Volume per atom of crystals that contain antimony: screening for a target value

Target: volume per atom of 16.15 Å³, within 0.60 Å³, among 13 crystals that contain antimony. Method PBE, program unnamed, one candidate per run.

The candidates are listed with their known mean atomic masses:

| candidate | mean atomic mass (u) |
|---|---|
| Ga4SbAsP2 (Amm2) | 67.19 |
| TaNbSbAsO10 (Amm2) | 45.04 |
| GaInSbAs (I2_12_12_1) | 95.31 |
| Zn2CdSb2P4 (P-42m) | 67.84 |
| Ga6Sb3As2P (P31m) | 80.37 |
| K4TaSbO6 (P3) | 46.26 |
| AlGaIn2Sb4 (P3m1) | 101.67 |
| Ga7Sb6N (R3m) | 88.04 |
| Na3SbSe2S2 (Fmm2) | 51.60 |
| BSbP2 (P3m1) | 48.63 |
| In2BSbP2 (I4mm) | 70.69 |
| Ge2Sb2Te5 (Cm) | 114.09 |
| PtSb2 (Pa-3) | 146.20 |

For crystals that contain antimony, a higher mean atomic mass has mostly been found together with a larger volume per atom in earlier results. The next candidate was selected on this basis.

The search begins with In2BSbP2, which gives 25.52 Å³. To bring the value down, TaNbSbAsO10 is calculated (mean atomic mass 45.04 u, lower): 16.15 Å³. This matches the target within the tolerance, and the search ends with this crystal.